**Determination of the uniaxial strain along y that yields a prescribed volume per atom in Al (fcc)**

Calculations with r2SCAN in the unnamed plane-wave code are used to find the uniaxial strain along y for which Al (fcc) attains a volume per atom of 15.95 Å³, to within 0.01 Å³. The settings considered here are restricted to -2.72, -2.55, 0, +0.31, +0.64 and +3.15 %.

A first calculation at 0 % gives 15.92 Å³. It is known that stretching a crystal usually gives it more volume. With the current value too low, the calculation was therefore repeated at +0.31 %, which yielded 15.95 Å³. The target is thus reached within the tolerance, and the search was completed after two runs.